The aim is to identify, among 9 crystals of space group Cmc2_1, a crystal with a shear modulus of 113.84 GPa within 7.00 GPa, calculating the shear modulus of one candidate after another with PBEsol in the unnamed code.

The table below lists the mean nearest-neighbour distance for each candidate, taken from earlier calculations.

<table>
<tr><th>candidate</th><th>mean nearest-neighbour distance (Å)</th></tr>
<tr><td>MnSe</td><td>2.4572</td></tr>
<tr><td>Ag2SiSe3</td><td>2.3722</td></tr>
<tr><td>SrZnF4</td><td>2.0745</td></tr>
<tr><td>Al2InN3</td><td>1.9243</td></tr>
<tr><td>Ag2SnSeS2</td><td>2.4593</td></tr>
<tr><td>TaNbN2</td><td>2.2115</td></tr>
<tr><td>In3SbAs2</td><td>2.6678</td></tr>
<tr><td>Al3P2N</td><td>2.0665</td></tr>
<tr><td>B3P2N</td><td>1.7076</td></tr>
</table>

Within crystals of space group Cmc2_1, previous results suggest that a larger mean nearest-neighbour distance usually comes with a lower shear modulus, so the mean nearest-neighbour distance serves as a guide.

The first candidate is B3P2N, with a calculated shear modulus of 198.10 GPa. The value is too high, which points to a larger mean nearest-neighbour distance. The next choice, SrZnF4 at 2.0745 Å, yields 26.66 GPa. The last two results, taken on a straight line, point to a mean nearest-neighbour distance of about 1.8879 Å, so Al2InN3 is chosen, whose mean nearest-neighbour distance of 1.9243 Å is closest among those left. It gives 87.36 GPa. The search ends here without a match. Taken together, the results so far and the rule that guided the search place the mean nearest-neighbour distance of the wanted crystal between 1.7076 Å and 1.9243 Å, yet none of the untried candidates falls in that range. The closest value found was that of Al2InN3, at 87.36 GPa.